At which pressure does the change in volume per atom of Mg2Zn5O7 (R3m) come to -4.96 %, within 0.30 %? This is answered with calculations in VASP, using PBEsol. We can run calculations at the following settings only: 4, 8, 12 and 16 GPa.

We begin with a run at 12 GPa. This gives -7.13 %.

The first value lies below the target. One run cannot tell which way to move. A second run at 16 GPa gives -9.00 %.

By a linear estimate, the target lies at about 7.4 GPa. We take the nearest available setting, 8 GPa. The result is -5.04 %.

This is within the tolerance of the target. The search stops here.